This search looks for the pressure at which the volume per atom of Cu3AsSe4 (I-42m) hits 19.1 Å³ to within 0.1 Å³, using LDA as implemented in GPAW. Calculations can be done at 0, 1.5, 3 and 6 GPa, and at no other setting.

The first run, at 3 GPa, gives 19.7 Å³.

The value so far is too high. Since pressure lowers the volume per atom, the next setting to try is 6 GPa, which gives 19.1 Å³.

That is within the tolerance, so the search ends here.